**Screening crystals that contain gallium for a target formation energy**

Which of 15 crystals that contain gallium has a formation energy of -0.688 eV/atom, within 0.050 eV/atom? We calculate the formation energy with PBEsol in the unnamed plane-wave code, one candidate at a time.

For each candidate, the volume per atom is available from earlier calculations:

| candidate | structure | volume per atom (Å³) |
|---|---|---|
| Ga4InAs4N | R3m | 21.10 |
| Ga2Pd3PtGe2 | Pm | 15.62 |
| Sc4Al2GaInN8 | P2/m | 10.49 |
| AlGa2Sb2As | C222_1 | 26.57 |
| Ga2BSb2As | P3m1 | 22.88 |
| YGa2N3 | P2_1/m | 12.82 |
| NaMgGaO3 | C2/c | 11.67 |
| Ga2In2Sb3As | Pmm2 | 29.91 |
| Ga4In2As3P3 | P1 | 23.00 |
| Ga2Pb2Te5 | Cm | 32.47 |
| GaInGe | P6_3/mmc | 22.04 |
| AlGaInAs3 | Imm2 | 24.45 |
| Al2GaInSbAs3 | P1 | 25.54 |
| Ga6SbAs4P | P3m1 | 23.15 |
| AlGaIn2N4 | R3m | 13.14 |

Earlier results for crystals that contain gallium show that those with a larger volume per atom mostly have a higher formation energy, and we use this to guide the choice. Ga6SbAs4P is the first candidate. Its result is -0.260 eV/atom. Since the result is above the target, the next candidate should have a smaller volume per atom. We choose Ga2Pd3PtGe2 (15.62 Å³), which gives -0.586 eV/atom. A linear estimate from the last two results places the target near a volume per atom of 13.26 Å³. The nearest remaining candidate is AlGaIn2N4 (13.14 Å³), which yields -0.411 eV/atom. This goes against the rule: AlGaIn2N4 is further from the target, not closer. The volume per atom evidently does not decide everything, and the search goes on. Since the result is above the target, the next candidate should have a smaller volume per atom. We choose Sc4Al2GaInN8 (10.49 Å³), which gives -1.246 eV/atom. From a straight line through the two most recent results, the target corresponds to a volume per atom of about 12.26 Å³. The closest remaining crystal is YGa2N3 (12.82 Å³), with a result of -0.668 eV/atom. This crystal meets the target within the tolerance, and no further candidates need to be checked.